## TaRu2 (P6_422) and the pressure needed for a target lattice parameter a

To find where the lattice parameter a of TaRu2 (P6_422) comes to 4.7892 Å, within 0.0020 Å, we vary the pressure and calculate each setting with r2SCAN in VASP. Each candidate setting must come from this list: 0, 2, 4 and 6 GPa.

Starting at 0 GPa, we get 4.8274 Å. So far the result is too high, and physics points the way: pressure usually shortens the lattice parameters. The search therefore tries 2 GPa and obtains 4.8143 Å. A linear estimate places the target around 5.8 GPa. We take the nearest setting, 6 GPa, and obtain 4.7898 Å. That is within the tolerance, so the search stops here.